To find the biaxial strain in the (001) plane at which Ta2O5 (Pmmn) attains a mean nearest-neighbour distance of 1.965 Å, within 0.003 Å, we performed a series of SevenNet-l3i5+D3(BJ) calculations with SevenNet. Since runs are possible only at 0, +1.5, +3 and +4.5 %, the answer is restricted to these values.

We began at +4.5 %, where the calculation yields 1.984 Å.
It is known that stretching a crystal usually moves its atoms apart. As the current result was too high, this pointed to +1.5 % as the next setting, and the run there gave 1.963 Å.
This is close enough to the target of 1.965 Å to fall within the tolerance, which ended the search.